The density of In2O3 (Ia-3) is to be brought to 6.97 g/cm³, within 0.01 g/cm³, by adjusting the strain along [001] under uniaxial stress. Each run is a PBEsol calculation in VASP. Runs can be performed only at 0, +1.5, +3 and +4.5 %.

The first calculation, at 0 %, yields 7.01 g/cm³.

Given that stretching a crystal usually lowers its density, a value that is too high points towards +3 %. The run at that setting gives 6.94 g/cm³.

Linear estimation from the last two runs suggests +1.7 %. Taking the nearest available setting, +1.5 %, one obtains 6.97 g/cm³.

This falls within the tolerance of the target, so the search ends.